The search covers 13 crystals that contain aluminium. Minimum direct gap is calculated successively with HSE06 in the unnamed plane-wave code until a value within 0.1 eV of 2.3 eV is found. Input structures: relaxed with r2SCAN.

Each candidate is listed with its known mean atomic mass.

```
candidate          structure  mean atomic mass (u)
Al6As5P                   Cm                  47.3
AlB4As2P3                R3m                  31.3
AlIn2N3                 Immm                  49.8
Sc2AlN3                 Immm                  26.5
AlCuS2              P6_3/mmc                  38.7
LiAlS2                 I-42d                  24.5
Al2SiGeO7                 Cm                  24.2
Sc2AlGaO6                 Cm                  28.3
ScAlO3      cubic perovskite                  24.0
AlGa2InSb4               R3m                  96.0
AlGa3As2P2               R3m                  56.0
AlGa7N8                   Cm                  39.2
LaScAl2O6              P-3m1                  33.4
```

Earlier results for crystals that contain aluminium show that those with a higher mean atomic mass mostly have a smaller minimum direct gap. This guides the choice of candidates.

The search starts with Al6As5P, which gives 2.5 eV. The result exceeds the target. The next choice, AlIn2N3, has a higher mean atomic mass of 49.8 u and gives 2.4 eV. This crystal is the one that was looked for.